### Looking for a target density of states near the Fermi level among crystals of two elements

Goal: among 13 crystals of two elements, find one whose density of states near the Fermi level is 0.700 states/eV per atom, allowing 0.050 states/eV per atom either way. We run TPSS in Quantum ESPRESSO for one candidate at a time. Before these calculations, all structures were relaxed with r2SCAN. Known mean atomic mass of the candidates:

| candidate | mean atomic mass (u) |
|---|---|
| TiMo7 (Cmmm) | 90 |
| SiC (NiAs type) | 20 |
| TaW3 (Cu3Au type) | 183 |
| TaMo3 (Cu3Au type) | 117 |
| CaSi2 (I4_1/amd) | 32 |
| VB2 (P6/mmm) | 24 |
| ZrN (NiAs type) | 53 |
| LaH2 (fluorite) | 47 |
| ScBe5 (P6/mmm) | 15 |
| PdO (rock salt) | 61 |
| Si3C (P3m1) | 24 |
| NbMo (R-3m) | 94 |
| NbB2 (P6/mmm) | 38 |

To choose among the candidates, we lean on earlier results for crystals of two elements. In those, a higher mean atomic mass mostly came with a higher density of states near the Fermi level.

First up is NbMo, with a density of states near the Fermi level of 0.904 states/eV per atom. That is too high, so we pick a crystal with a lower mean atomic mass next: PdO, whose mean atomic mass is 61 u. It gives 0.629 states/eV per atom. The result is below the target, so we move to a higher mean atomic mass and try TiMo7, at 90 u. It gives 0.707 states/eV per atom. So this crystal matches within the tolerance, and the search stops here.